At which biaxial strain in the (0001) plane does the phonon-limited electron mobility at 300 K normal to the strained plane of ZnO (wurtzite) reach 223.5 cm²/(V s), within 4.0 cm²/(V s)? To answer this, calculations with PBEsol in Quantum ESPRESSO 7.5 are run at several settings. Mobilities combine HSE06 bands (VASP) with GGA electron–phonon couplings (Quantum ESPRESSO). Runs can be made at 0, +1.2, +2.4 and +3.6 %, but not at values in between or beyond these.

Starting at 0 %, we obtain 267.1 cm²/(V s). With the first setting at the end of the range giving a value that is too high, there is only one direction left in which to look. The search therefore continues with +2.4 %, which yields 224.8 cm²/(V s). Since this is within the tolerance, no further runs are needed, and the search ends after two runs.